# Searching crystals that contain selenium for a target effective hole mass

Among 8 crystals that contain selenium, we seek one with an effective hole mass of 0.515 mₑ within 0.010 mₑ. The calculations use PBE as implemented in VASP, one candidate at a time. Known values of the minimum direct gap, from earlier calculations, are listed for each candidate in the table.

| candidate | structure | minimum direct gap (eV) |
|---|---|---|
| Pb6Se5O | C2/m | 0.389 |
| GaTlTeSe | Fmmm | 0.475 |
| Cd3TeSeS | Imm2 | 0.444 |
| Cd6Te3Se2S | Cm | 0.302 |
| BeCd2HgSe4 | Pm | 0.460 |
| Mg2Zn2TeSe3 | Fmm2 | 1.530 |
| BaPSe3 | P2_1/c | 2.152 |
| ZnPb5Se2S4 | C2/m | 1.155 |

The choice of candidates follows a trend in earlier results for crystals that contain selenium. There, a larger minimum direct gap mostly comes with a larger effective hole mass. The search begins with BaPSe3. Its effective hole mass is 1.093 mₑ. The result is too high. We therefore pick a crystal with a smaller minimum direct gap: GaTlTeSe, at 0.475 eV. It gives 0.508 mₑ. With 0.508 mₑ, GaTlTeSe lies within the tolerance. The search ends after two runs.